Effect of pressure on the c-axis phonon-limited resistivity at 300 K of ZrAg (P4/nmm)

To find the pressure that gives ZrAg (P4/nmm) a c-axis phonon-limited resistivity at 300 K of 12.5 μΩ cm (within 0.2 μΩ cm), we ran a series of PBEsol calculations in the unnamed plane-wave code. Only the settings 0, 3, 6, 9 and 12 GPa can be used here, so any value in between has to be judged from these runs.

Starting at 0 GPa, we obtain 15.9 μΩ cm. Starting from an extreme setting, the first result was too high. Settings on that side are exhausted by definition, so we move inward to 6 GPa. The result there is 13.9 μΩ cm.

The last two runs suggest, by a straight line, a setting of about 10.2 GPa. At 9 GPa, the closest available, the result is 13.2 μΩ cm. From a linear estimate through the last two points, the target should be reached at roughly 12.0 GPa. Running at the nearest setting, 12 GPa, gives 12.6 μΩ cm. This falls inside the tolerance, so no further runs are needed. In total the search took four runs.